With PBEsol+D3 in GPAW 26.7.0, 12 films that contain oxygen are calculated one at a time until an ionisation energy within 0.10 eV of 6.19 eV is found. The crystal structures had been relaxed beforehand with PBEsol. For each candidate, the band gap is already available from previous calculations, as follows.

\begin{tabular}{lrrr}
\hline
candidate & crystal structure & film & band gap (eV) \\
\hline
SnO2(001) & P4\_2/mnm & 8.0 Å & 0.356 \\
Cu4SeO(110) & P-43m & 13.2 Å & 0.405 \\
ZnO(10-10) & – & 8 Å, O at the surface & 0.985 \\
Na2ZnGeO4(010) & C222\_1 & 7.7 Å & 2.400 \\
Ga2O3(100) & C2/m & 6.0 Å & 2.234 \\
Bi2SeO2(101) & I4/mmm & 3.7 Å & 1.597 \\
SnSiO4(010) & P2\_1/c & 6.8 Å & 1.890 \\
AlInO3(10-10) & P6\_3/mmc & 5.6 Å & 1.548 \\
GaInO3(100) & C2/m & 19.1 Å & 1.612 \\
BeO(11-20) & wurtzite & 4.0 Å & 5.950 \\
SiO2(0001) & P3\_221 & 5.5 Å & 3.698 \\
SiGeO4(001) & P2\_1 & 14.1 Å & 2.982 \\
\hline
\end{tabular}

For films that contain oxygen, previous results show that the ionisation energy is mostly higher where the band gap is larger. The next candidate is chosen with this in mind.

First to be calculated is ZnO(10-10), with 5.86 eV.

The result falls short of the target. The next candidate therefore has a larger band gap: AlInO3(10-10) (1.548 eV), which gives 6.15 eV.

This crystal meets the target of 6.19 eV, which concludes the search after two runs.